## A search over the biaxial strain in the (0001) plane for a chosen maximum zone-centre phonon frequency without LO shift of YB2 (P6/mmm)

This search aims to find the biaxial strain in the (0001) plane at which YB2 (P6/mmm) attains a maximum zone-centre phonon frequency without LO shift of 560.02 cm⁻¹, to within 3.00 cm⁻¹, using PET-OMat-S calculations in UPET 0.3.1. Only the settings 0, +0.8, +1.6 and +2.4 % were available for the calculations, and any answer must be drawn from them.

Starting at 0 %, the calculation returns 608.82 cm⁻¹. With the first run at a limit of the range and its value too high, the search could move in one direction only. It turned next to +1.6 %, and the result was 573.67 cm⁻¹. A straight line through the last two runs reaches the target at about +2.22 %. The nearest available setting is +2.4 %, which gives 558.21 cm⁻¹. This lies within the tolerance, so the search ends here.